Using MACE-MPA-0 in MACE 0.3.16, candidates from 12 crystals of three elements are calculated one after the other until one has a volume per atom within 0.70 Å³ of 28.76 Å³.

Below, each candidate with its mean atomic mass, which is known beforehand.

| candidate | structure | mean atomic mass (u) |
|---|---|---|
| Nb6AsP5 | Imm2 | 65.6 |
| GeSn3O8 | P2 | 46.4 |
| InHO2 | Pmn2_1 | 37.0 |
| LiSbTe2 | Pmma | 96.0 |
| Ga3InSb4 | Pmm2 | 101.4 |
| YAl3N4 | Cmmm | 28.2 |
| Na3Li5O4 | P-43m | 14.0 |
| Sn2TeS3 | Ima2 | 76.9 |
| TiPd4Ge | P-6m2 | 91.0 |
| YAlSi | Cmcm | 48.0 |
| HfNb3Ge4 | Pmmn | 93.5 |
| LaAlGe | I4_1md | 79.5 |

Earlier results for crystals of three elements show that those with a higher mean atomic mass mostly have a larger volume per atom. This guides the choice among the candidates.

Starting with Nb6AsP5, the result is 15.86 Å³.

Below target, so the next pick is Ga3InSb4, whose mean atomic mass, 101.4 u, is higher. Result: 31.30 Å³.

The two most recent results, joined by a straight line, point to a mean atomic mass of roughly 95.5 u. LiSbTe2, with 96.0 u, is the nearest remaining candidate, and its calculation gave 28.77 Å³.

That matches the target within tolerance, and the search ends with this crystal.